**Cd3HgTe4 (P-43m) with the biaxial strain in the (001) plane varied to match a required mean nearest-neighbour distance**

We wanted to find the biaxial strain in the (001) plane at which the mean nearest-neighbour distance of Cd3HgTe4 (P-43m) came to 2.7950 Å, within 0.0009 Å, and answered this with LDA calculations in Quantum ESPRESSO. Calculations were limited to the settings -1, 0, +1 and +2 %.

The search started with a run at 0 %, which gave 2.7830 Å.

At this stage the value was too low. It is known that stretching a crystal usually moves its atoms apart. The search therefore continued with +2 %, and the result was 2.7947 Å.

The result was close enough to 2.7950 Å, within the tolerance, and the search stopped here.